Calculations with PBEsol in Quantum ESPRESSO are used to search 10 films with (0001) faces for one whose ionisation energy comes to 4.561 eV, allowing a deviation of 0.200 eV, with one candidate calculated at a time. The mean nearest-neighbour distance of each candidate, known from earlier calculations, is listed in the following table.

| candidate | crystal structure | film | mean nearest-neighbour distance (Å) |
|---|---|---|---|
| Ge3N4(0001) | P6_3/m | 6.2 Å | 1.783 |
| Sr3AlN3(0001) | P6_3/m | 10.7 Å | 2.149 |
| KMo3Te3(0001) | P6_3/m | 4.6 Å | 2.759 |
| Rb3Sb(0001) | P6_3/mmc | 5.6 Å | 3.708 |
| SiO2(0001) | P3_121 | 16.4 Å | 1.605 |
| Li2MgPb(0001) | P6_3/mmc | 4.3 Å | 2.769 |
| CaSnO3(0001) | R-3 | 15.2 Å | 2.103 |
| Ba9GaIn2N9(0001) | – | 8 Å, In at the surface | 2.323 |
| Ti3Zn2O8(0001) | R-3m | 14.1 Å | 1.932 |
| SrCd2As2(0001) | P-3m1 | 7.3 Å | 2.739 |

Earlier results for films with (0001) faces show that those with a larger mean nearest-neighbour distance mostly have a lower ionisation energy, and this trend guides the choice of candidates. Starting with Ba9GaIn2N9(0001), the calculation gives an ionisation energy of 3.101 eV. This falls short of the target, and the search therefore turns to a crystal with a smaller mean nearest-neighbour distance, namely Ti3Zn2O8(0001) (1.932 Å). Its result is 6.607 eV. A linear estimate from the two latest results gives a mean nearest-neighbour distance of about 2.160 Å for the target, and Sr3AlN3(0001), which at 2.149 Å comes nearest among the remaining crystals, gives 3.408 eV. The last two results, joined by a straight line, point to a mean nearest-neighbour distance of about 2.071 Å. The search therefore continues with CaSnO3(0001), whose mean nearest-neighbour distance of 2.103 Å is the closest among those left, and obtains 4.372 eV. This is accordingly the crystal that the search set out to find.